Among 13 crystals of space group P4/mmm that contain ruthenium, a crystal with a bulk modulus of 217.66 GPa, within 3.00 GPa, is sought. The candidates are calculated individually with MACE-MPA-0 in MACE.

Earlier calculations provide the formation energy for every candidate, as given in the following table.

| candidate | formation energy (eV/atom) |
|---|---|
| Ba2HfRuO6 | -2.6958 |
| Ta3Ru2W | -0.2959 |
| Ta2NbRu3 | -0.2856 |
| NaLaRu2O6 | -1.7950 |
| Sr3Ru2SnO9 | -2.0252 |
| KLaRu2O6 | -1.8419 |
| GaCo4Ru3 | 0.0624 |
| BaSr2Ru3O9 | -1.8807 |
| Ti2TaNbRu4 | -0.5279 |
| NbCoRu2 | -0.1059 |
| RbLaRu2O6 | -1.8104 |
| Nb2CoRu | -0.1132 |
| BaRu2PbO6 | -1.4624 |

Among crystals of space group P4/mmm that contain ruthenium, a higher formation energy has in earlier results mostly gone together with a higher bulk modulus. The search makes use of this tendency.

The search starts with Sr3Ru2SnO9, and the result is 157.75 GPa. The value lies below the target. Moving to a higher formation energy, the next choice is Ta3Ru2W (formation energy: -0.2959 eV/atom), with the result 250.58 GPa. The result is too high, so a crystal with a lower formation energy is taken next: BaRu2PbO6, with a formation energy of -1.4624 eV/atom. It gives 164.01 GPa. A linear estimate places the target at a formation energy of about -0.7395 eV/atom. The closest remaining choice, Ti2TaNbRu4 with -0.5279 eV/atom, returns 215.83 GPa. With this result inside the tolerance, the crystal is identified and the search stops.